The search covers 15 crystals that contain sulfur, looking for one with a minimum direct gap of 1.38 eV, within 0.07 eV. Each candidate is calculated separately with PBE in FLEUR. All geometries had first been relaxed with LDA, a different method from the one used here.

For each candidate, the table below gives its mean atomic mass, which is known beforehand.

```
candidate           mean atomic mass (u)
AlGa2InS6 (R3)                     47.36
NaNbSeS (P-6m2)                    56.73
MgHgS2 (R3m)                       72.25
SrLi2GeS4 (I-42m)                  37.80
AlCuSeS (R3m)                      50.39
Zn5CdS6 (P3m1)                     52.64
ZrTiPb2S2O4 (I4mm)                 68.16
Zn2SeS (R3m)                       60.45
Pb3TeSeS (P3m1)                   143.37
ZrTiSn2S2O4 (I4mm)                 50.46
Mg5SeS4 (I4/mmm)                   32.87
Pb3SeS2 (P-3m1)                   127.45
IrSbS (Pmn2_1)                    115.35
Zn6SeS5 (P3m1)                     52.63
Na3LiS4 (P-3m1)                    25.52
```

Earlier results for crystals that contain sulfur show that those with a higher mean atomic mass mostly have a smaller minimum direct gap. This guides the choice of the next candidate.

The search starts with SrLi2GeS4, whose minimum direct gap turns out to be 2.08 eV.

That is too high, so the next candidate should have a higher mean atomic mass: MgHgS2, at 72.25 u. It gives 0.85 eV.

A linear estimate from the last two results points to a mean atomic mass near 57.41 u. The closest remaining candidate is NaNbSeS, with 56.73 u, and its result is 0.91 eV.

The result is too low. Aiming higher, we pick a candidate with a lower mean atomic mass, namely AlCuSeS with 50.39 u, and obtain 0.34 eV.

The value for AlCuSeS moves the wrong way, showing that more than mean atomic mass matters. The search carries on. Since the result is too low, the search turns to AlGa2InS6, whose mean atomic mass is lower at 47.36 u. Its result is 1.37 eV.

This is the crystal the search was looking for, found after five runs.